### Which biaxial strain in its plane gives TiSe2 (single layer) the wanted work function

Goal: a work function of 5.41 eV for TiSe2 (single layer), within 0.01 eV, by choice of biaxial strain in its plane. The runs are done with PBEsol in VASP. Only the settings -2, -1, 0, +1 and +2 % are available for runs.

At 0 %, the first calculation yields 5.34 eV.
Since the value is too low and the direction is unknown, we try −1 %. This gives 5.32 eV.
The result moved away from the target, so we switch to +1 % on the other side and get 5.38 eV.
The last two runs define a line that meets the target near +2.0 %. Running at +2 %, the nearest setting, gives 5.41 eV.
The deviation from the target of 5.41 eV is within the tolerance, so no further runs are needed.